At what share of Pb replaced by Sr does PbO (P4/nmm) attain a band gap of 1.161 eV, to within 0.070 eV? Calculations with LDA in SIESTA are used to answer this. Within this study, a crystal can be evaluated at 0, 50, 75 and 100 % only.

At 100 %, the initial calculation yields 3.764 eV.

The first run used the extreme setting, and the value it gave is too high. Only settings on one side of the range remain, so 50 % is tried next. It gives 1.207 eV. The target of 1.161 eV is thereby met within the tolerance, and the search stops here.